Searching crystals of three elements for the desired longitudinal speed of sound

Among 11 crystals of three elements, the one with a longitudinal speed of sound of 7.26 km/s, within 0.10 km/s, was sought by calculating one candidate after another with r2SCAN in the unnamed plane-wave code.

The table below lists the volume per atom of each candidate, as known from earlier calculations.

```
candidate	structure	volume per atom (Å³)
W2SiC	P4/mmm	13.0
La3InN	Pm-3m	27.1
ZnHgSe2	Cm	26.0
TiNbC2	P4/mmm	10.7
Sc3In2N5	I4/mmm	11.9
ZrHfSi4	P-1	16.5
Ti2CoW	P4/mmm	14.6
NbIrRu2	P4/mmm	14.6
VCo2Si2	I4/mmm	12.1
Si6Ge5Sn	P31m	22.2
NiPtW2	Pmmm	14.3
```

Earlier results for crystals of three elements show that those with a larger volume per atom mostly have a lower longitudinal speed of sound, and this guided the choice of candidates. For NbIrRu2, the first candidate, the calculated longitudinal speed of sound is 6.12 km/s. Since the result lies below the target, the next candidate has a smaller volume per atom. It is TiNbC2, at 10.7 Å³, and it gives 9.55 km/s. A linear estimate based on the last two results suggests a volume per atom of about 13.3 Å³. The nearest remaining candidate is W2SiC, at 13.0 Å³, with a result of 5.38 km/s. As the result falls short of the target, Sc3In2N5, with a smaller volume per atom of 11.9 Å³, is calculated next and gives 7.90 km/s. From a straight line through the last two results, the target should lie at a volume per atom of about 12.2 Å³. Among the remaining crystals, VCo2Si2, at 12.1 Å³, is closest and gives 7.21 km/s. This crystal meets the target within the tolerance and ends the search.